Finding the thickness of a hydrogen-capped film with (110) faces at which SiGe (zinc blende) reaches a chosen band gap

We wish to determine the thickness of a hydrogen-capped film with (110) faces that brings the band gap of SiGe (zinc blende) to 3.280 eV, to within 0.090 eV. The calculations are made in GPAW 26.7.0 with GLLB-SC. The crystal structures used here had previously been relaxed with r2SCAN. In the present case, a calculation can be run at 3.9, 7.8, 11.7 and 15.7 Å only.

We begin at 11.7 Å and obtain 1.554 eV.

The result falls short of the target. With only one point, the right direction is unknown, so a second calculation follows at 3.9 Å. It gives 3.256 eV. This is within the tolerance of the target, so the search ends here after two runs.